Finding a crystal with a target formation energy among crystals that contain aluminium

The aim is to find, among 13 crystals that contain aluminium, one with a formation energy of −0.69 eV/atom to within 0.05 eV/atom. I compute the formation energy for one candidate at a time using r2SCAN+rVV10 in VASP 6.6.1.

I start from the mean nearest-neighbour distance values of the candidates, known from earlier calculations and collected in the following table.

```
candidate    structure  mean nearest-neighbour distance (Å)
ZrHf3Al2C2        P3m1                                2.445
AlBN2             Pmm2                                1.534
Al2Mo3          P4/mbm                                2.525
Ti3Al         P6_3/mmc                                2.813
TiAl2W          P4/mmm                                2.749
YAl3N4            Pmmm                                2.069
Al3SbAs2          P3m1                                2.487
YScAlInN4         P2/m                                2.199
Y3Al3Ni2Pd         P-6                                2.689
AlGaAu2S4          I-4                                2.322
AlPbTe3          P-31m                                2.835
Al3Pb       Cu3Au type                                3.068
Al2GaP3           Imm2                                2.362
```

Among crystals that contain aluminium, a larger mean nearest-neighbour distance has mostly gone with a higher formation energy in earlier results, and I rely on this to choose among the candidates.

YAl3N4 is calculated first and gives −1.40 eV/atom. Too low. A crystal with a larger mean nearest-neighbour distance comes next, namely Y3Al3Ni2Pd at 2.689 Å, which gives −0.72 eV/atom. This crystal is the one sought, as its value is close enough to −0.69 eV/atom to meet the tolerance.